The question was at which pressure the density of InAgSO (P3m1) reaches 5.860 g/cm³, within 0.010 g/cm³. It was answered by calculations with PET-OMat-S in UPET. Only 0, 1, 2 and 4 GPa are available as settings for these runs.

The search was started at 0 GPa, where 5.559 g/cm³ was obtained. The run so far gave a value that is too low, and pressure raises the density. This points towards 1 GPa, which was run next and gave 5.640 g/cm³. By a linear estimate through the last two runs, about 3.7 GPa would be needed. At 4 GPa, the nearest setting available, 5.855 g/cm³ was obtained. With this result the target of 5.860 g/cm³ is reached within the tolerance, and the search was ended after three runs.

Below, each of the runs is listed in the order in which it was done.

```json
[
  {"pressure (GPa)": 0, "density (g/cm³)": 5.559},
  {"pressure (GPa)": 1, "density (g/cm³)": 5.640},
  {"pressure (GPa)": 4, "density (g/cm³)": 5.855}
]
```